The aim is to find the biaxial strain in the (11-20) plane at which the electronic permittivity of SiC (wurtzite) reaches 7.181, within 0.009. This is determined by calculations with PBEsol in VASP. The set of admissible settings is restricted to 0, +0.8, +1.6 and +2.4 %.

The search begins at 0 %, where the result is 7.156.

With the first run placed at the limit of the range and its value below the target, the choice of direction is fixed. The workflow proceeds to +0.8 %, for which the result is 7.200.

No available setting reproduces 7.181 within the tolerance. The neighbouring settings 0 % and +0.8 % bracket the target, and the better of them, +0.8 %, gives 7.200. A straight line through both results reaches the target at approximately +0.45 %.